**Formation energy of Mg2Ni (P6_222) as a function of share of Ni replaced by Co**

The target is a formation energy of −0.140 eV/atom for Mg2Ni (P6_222), to within 0.010 eV/atom. The setting varied is share of Ni replaced by Co, and each run uses PBEsol in the unnamed plane-wave code. Calculations are available only at the following settings: 0, 33.3, 50, 83.3 and 100 %.

A first calculation at 83.3 % returns 0.043 eV/atom.

Too high, and with only one point the trend is unknown. A run at 50 % gives −0.013 eV/atom.

Moving further in the same direction, to 33.3 %, gives −0.057 eV/atom.

A straight line through the last two runs reaches the target at about 2 %. The nearest available setting is 0 %, which gives −0.146 eV/atom.

With that, the result lies within the tolerance, and the search stops after four runs.